Among 8 crystals of two elements, a crystal is sought whose shear modulus equals 110.4 GPa to within 5.0 GPa. Candidates are calculated one after the other with AM05 in SIESTA 5.4.2. For each candidate, the mean nearest-neighbour distance has been obtained in earlier calculations. These values are as follows.

| candidate | mean nearest-neighbour distance (Å) |
|---|---|
| BP (zinc blende) | 1.970 |
| MgO (rock salt) | 2.124 |
| HfSi2 (Fddd) | 2.620 |
| GaP (zinc blende) | 2.370 |
| LuAu (CsCl type) | 3.012 |
| PbO (rock salt) | 2.611 |
| KCl (rock salt) | 3.182 |
| NbC (rock salt) | 2.225 |

Earlier results for crystals of two elements show that those with a larger mean nearest-neighbour distance mostly have a lower shear modulus. This guides the choice of candidates. The first candidate is NbC, whose shear modulus comes out as 217.5 GPa. Since the value is too high, a candidate with a larger mean nearest-neighbour distance follows, namely LuAu with 3.012 Å. The calculation gives 47.1 GPa. A straight line through the last two results puts the target at a mean nearest-neighbour distance of about 2.720 Å. HfSi2 comes nearest among those left, at 2.620 Å. It gives 113.9 GPa. This crystal is therefore the one sought, and the search ends.